This search goes through 10 crystals of space group C2/m looking for a minimum direct gap of 4.2 eV, within 0.1 eV. We run HSE06 in VASP 6.6.1 on one candidate at a time.

Below is the mean atomic mass for every candidate, known before the search starts.

<table>
<tr><th>candidate</th><th>mean atomic mass (u)</th></tr>
<tr><td>AlWO4</td><td>45.8</td></tr>
<tr><td>V2Zn2O7</td><td>31.3</td></tr>
<tr><td>CdPb5S6</td><td>111.7</td></tr>
<tr><td>In2Ge2O7</td><td>44.3</td></tr>
<tr><td>Cd2HgC3N6</td><td>45.5</td></tr>
<tr><td>Mg2SiGeO6</td><td>24.5</td></tr>
<tr><td>SnPb5S6</td><td>112.3</td></tr>
<tr><td>Ba2Sn3O8</td><td>58.4</td></tr>
<tr><td>Ca2HgC3N6</td><td>33.4</td></tr>
<tr><td>LaAlCu2O4</td><td>44.6</td></tr>
</table>

Among crystals of space group C2/m, a higher mean atomic mass has mostly gone with a smaller minimum direct gap in earlier results, so that is our guide here. Starting with LaAlCu2O4, we get a minimum direct gap of 2.8 eV. The value is too low, so we went for Mg2SiGeO6, which has a lower mean atomic mass of 24.5 u. It gives 5.7 eV. Drawing a straight line through the two latest results, the target should sit at a mean atomic mass of roughly 34.9 u. Among those left, Ca2HgC3N6 is nearest at 33.4 u. Its result is 3.0 eV. A linear estimate from the last two results points to a mean atomic mass near 29.4 u. The nearest remaining candidate is V2Zn2O7 (31.3 u), which gives 4.2 eV. This crystal meets the target of 4.2 eV, which completes the search.